Find one of 11 crystals of three elements whose minimum direct gap is 1.3 eV, within 0.2 eV. You compute the candidates one after another using GLLB-SC in GPAW. The structures come from an earlier relaxation with PBE, not with the method used here.

For each candidate you already know the mean atomic mass, as listed here.

| candidate | structure | mean atomic mass (u) |
|---|---|---|
| Mg2SnO4 | spinel | 33.05 |
| PbZrO3 | I4/mcm | 69.28 |
| MgZn2O3 | Cm | 33.84 |
| Ga3As2P | P6_3mc | 65.00 |
| NaNO3 | R-3c | 17.00 |
| Ca2PI | R-3m | 59.51 |
| Hf3TiO8 | P-4m2 | 59.28 |
| SiGeO4 | P2_1 | 27.45 |
| Zn3P2O8 | C2/c | 29.70 |
| ZnCd2Se3 | I-4m2 | 87.85 |
| HfSi7C8 | P3m1 | 29.45 |

Past results for crystals of three elements guide the search. In these crystals a higher mean atomic mass mostly means a smaller minimum direct gap.

First you compute Mg2SnO4 and get 4.3 eV. The value is too high. Next is PbZrO3, whose mean atomic mass of 69.28 u is higher, and the result is 4.3 eV. Since the value exceeds the target, ZnCd2Se3 comes next, with a higher mean atomic mass of 87.85 u. It gives 1.4 eV. The value is close enough to 1.3 eV, so this crystal is the answer.